The question addressed was at which pressure the volume per atom of Ga4SbN3 (P3m1) attains 14.713 Å³, within 0.020 Å³. It was answered by LDA calculations performed with CP2K. Runs are available at 0, 0.5, 1 and 2 GPa only.

A first calculation was made at 1 GPa, yielding 14.627 Å³. So far the result is too low. It is known that pressure lowers the volume per atom. Accordingly, 0.5 GPa is chosen as the next setting, and 14.714 Å³ is obtained. The tolerance is met, and the search is concluded with two runs in total.